At which biaxial strain in the (001) plane does the band gap of Re2MoSe4 (P1) come to 0.84 eV, within 0.01 eV? We settle this by calculations with PBEsol in VASP. Calculations are available only at the following settings: -1.6, -0.8, 0, +0.8 and +1.6 %.

Starting at -0.8 %, the result is 0.88 eV.

Being above the target, this result calls for a second run to find the trend. At 0 % we obtain 0.94 eV.

The last two runs, joined by a straight line, suggest about -1.33 %. We therefore try -1.6 %, the nearest available setting, which gives 0.82 eV.

The two neighbouring settings -1.6 % and -0.8 % bracket the target of 0.84 eV, and neither comes within the tolerance. The nearer result belongs to -1.6 % and equals 0.82 eV. Drawing a straight line between the two results suggests that the target would be reached at about -1.33 %.